Finding the pressure that gives LaYCr2O6 (R3) a chosen volume per atom

For LaYCr2O6 (R3), we look for the pressure at which the volume per atom comes to 11.59 Å³, within 0.03 Å³. Each run is a calculation with PET-OMat-S in UPET. Calculations are available only at the following settings: 0, 2.5, 5 and 7.5 GPa.

The search begins at 7.5 GPa, where the result is 11.43 Å³. The value so far is too low. Since pressure lowers the volume per atom, the next setting should lie on the side this indicates, so we try 5 GPa. It gives 11.60 Å³. The search therefore ends after two runs, since the result is within the tolerance.